The question is which of 10 crystals that contain tellurium has a maximum zone-centre phonon frequency without LO shift of 240.2 cm⁻¹, within 10.0 cm⁻¹. The maximum zone-centre phonon frequency without LO shift is calculated with MACE-MPA-0 in MACE, one candidate at a time. The table below lists the mean nearest-neighbour distance of each candidate, as known from earlier calculations.

| candidate | structure | mean nearest-neighbour distance (Å) |
|---|---|---|
| Bi2Sb2Te3Se3 | Pm | 2.781 |
| Ba3Zr2Te7 | I4/mmm | 3.030 |
| MgZnHg2Te4 | Pmm2 | 2.800 |
| KBiTe2 | R-3m | 3.277 |
| GaInTeSe | Ima2 | 2.734 |
| Ba4TeSe3 | Pm-3m | 3.390 |
| MgTeO | R3 | 2.106 |
| P2TeO2 | I4/mmm | 2.278 |
| Mg3Te2Se | I-4m2 | 2.715 |
| AgSbTeSe | P3m1 | 2.960 |

For crystals that contain tellurium, earlier results suggest that a larger mean nearest-neighbour distance usually comes with a lower maximum zone-centre phonon frequency without LO shift, so the choice follows that trend.

Starting with KBiTe2, the result is 136.1 cm⁻¹. That is too low, so a crystal with a smaller mean nearest-neighbour distance comes next: MgZnHg2Te4, whose mean nearest-neighbour distance is 2.800 Å. It gives 243.0 cm⁻¹. Close enough: this is the crystal that was wanted.